### Transverse speed of sound among crystals of space group Imm2

The target is a transverse speed of sound of 2.77 km/s, within 0.04 km/s, among 10 crystals of space group Imm2. Each candidate is calculated in turn with SevenNet-l3i5, using SevenNet 0.13.0.

Below, the candidates appear with their mean atomic mass, which is known in advance.

```
candidate	mean atomic mass (u)
AlIn2P2N	55
YGaCu2O4	44
Mg5TeSe2S2	47
ZrHf3TiN5	74
TiCoRuSi6	42
SiGe	50
CrPd3Rh5	98
MgSc2ZnAl2O8	26
NbIr2RuO8	59
Al5Sb2As2P	56
```

Earlier results for crystals of space group Imm2 show that those with a higher mean atomic mass mostly have a lower transverse speed of sound. This guides the choice among the candidates.

The search opens with AlIn2P2N, whose transverse speed of sound comes out as 2.54 km/s.

With the result too low, Mg5TeSe2S2 is chosen for its lower mean atomic mass of 47 u. It returns 2.44 km/s.

With Mg5TeSe2S2, the result moves the wrong way, which shows that mean atomic mass alone does not decide the outcome. With the result too low, TiCoRuSi6 is chosen for its lower mean atomic mass of 42 u. It returns 3.45 km/s.

A straight line through the last two results puts the target at a mean atomic mass of about 45 u. Of the remaining candidates, YGaCu2O4 comes nearest (44 u) and gives 2.76 km/s.

The search ends here, since this crystal meets the target of 2.77 km/s.